# Search over share of K replaced by Ag for the volume per atom of K (fcc)

Which share of K replaced by Ag brings the volume per atom of K (fcc) to 17.2 Å³, within 2.0 Å³? PBEsol calculations in Quantum ESPRESSO are made at several settings to find out. Runs are available only at 0, 25, 50, 75 and 100 %.

Starting at 0 % gives a value of 70.9 Å³. The starting setting lay at the limit of the range, and its value exceeded the target. All remaining candidates lay on one side of it. 50 % was tried next and gave 31.5 Å³. A straight line through the last two runs reaches the target at about 68 %. The nearest available setting, 75 %, gives 20.9 Å³. The last step went the right way but not far enough, so the next run is at 100 %. It gives 16.7 Å³. This is within the tolerance. The search ends after four runs.

All runs are listed below in the order in which they were carried out.

```
share replaced (%)  volume per atom (Å³)
0                                   70.9
50                                  31.5
75                                  20.9
100                                 16.7
```